Which of 8 crystals of space group P4/nmm that contain fluorine has a Debye temperature of 235.39 K, within 7.00 K? We calculate the Debye temperature for one candidate at a time, with PBEsol in VASP.

Below is the volume per atom of each candidate, as found in earlier calculations.

\begin{tabular}{lr}
\hline
candidate & volume per atom (Å³) \\
\hline
BaCuSF & 18.24 \\
CaHF & 13.17 \\
BaIF & 28.17 \\
SrIF & 26.13 \\
BaZnAsF & 20.68 \\
CaIF & 23.73 \\
SrAgTeF & 21.85 \\
SrHF & 16.12 \\
\hline
\end{tabular}

Earlier results for crystals of space group P4/nmm that contain fluorine show a pattern. Those with a larger volume per atom mostly have a lower Debye temperature. We use this to choose the next candidate.

1. The first candidate is SrAgTeF. Its Debye temperature comes out as 225.40 K.
2. This is too low. So we pick a crystal with a smaller volume per atom: BaZnAsF, with 20.68 Å³. It gives 236.79 K.

With this crystal the search is complete.